Among 8 crystals that contain manganese, one with a maximum atomic spin moment of 2.21 μB within 0.04 μB is sought. OFR2 calculations in VASP 6.6.1 treat one candidate at a time.

The following values of mean nearest-neighbour distance come from earlier calculations on the candidates.

```
candidate           mean nearest-neighbour distance (Å)
MnNi3 (Cu3Au type)                                 2.49
MnPd2Sn (Heusler)                                  2.75
MnInCo2 (Heusler)                                  2.55
MnAg2Sn (Heusler)                                  2.85
MnFe3 (Fm-3m)                                      2.41
MnNi (CsCl type)                                   2.50
MnCo2Sn (Heusler)                                  2.56
MnAu2Sn (Heusler)                                  2.87
```

In earlier results for crystals that contain manganese, those whose mean nearest-neighbour distance is larger mostly have a larger maximum atomic spin moment. The selection follows this rule, restricted to crystals that contain manganese.

A first calculation for MnCo2Sn yields 3.23 μB. This is too high, so a crystal with a smaller mean nearest-neighbour distance is next: MnFe3, with 2.41 Å. It gives 2.19 μB. This crystal is the one sought, and the search ends after two runs.